### Search over biaxial strain in the (0001) plane for a target Fermi velocity of NbSe2 (CdI2 type)

This section determines the biaxial strain in the (0001) plane for which NbSe2 (CdI2 type) has a Fermi velocity of 5.50 ×10⁵ m/s, with a tolerance of 0.03 ×10⁵ m/s. The calculations were done with VASP at the PBE+D3(BJ) level. Calculations are available only at the following settings: -3, -2, -1 and 0 %.

The search starts at -1 %, with a result of 5.35 ×10⁵ m/s. As the value is too low and one run gives no direction, a second calculation is performed at -2 %, with the result 5.51 ×10⁵ m/s. This is within the tolerance, and the search ends. Interpolated between the calculated settings, the point at which the value equals 5.50 ×10⁵ m/s lies at about -1.94 %.